The question is which of 8 films with (001) faces reaches an electron affinity of 1.40 eV, with a tolerance of 0.07 eV. PBE+D3(BJ) calculations in VASP test one candidate at a time. Earlier calculations give the band gap of each candidate, as listed below.

```
candidate     crystal structure                     film  band gap (eV)
KNa2I3(001)                   –  10 Å, Na at the surface          3.482
GeO2(001)                rutile                    5.8 Å          2.111
MgO(001)              rock salt                   12.6 Å          3.724
Cs2KI3(001)                   –  10 Å, Cs at the surface          3.523
Rb2KI3(001)                   –  10 Å, Rb at the surface          3.991
SrPb2S3(001)                  –   9 Å, Pb at the surface          1.093
SrS(001)                      –   9 Å, Sr at the surface          2.483
KI(001)                       –   10 Å, K at the surface          4.036
```

For films with (001) faces, earlier results show that the electron affinity is mostly smaller when the band gap is larger, so the next candidate is chosen with that in mind. The search starts with KNa2I3(001), which gives 2.66 eV. Too high, so the search moves to a larger band gap. Rb2KI3(001), at 3.991 eV, gives 1.40 eV. This crystal is the one that was looked for, so the search ends here.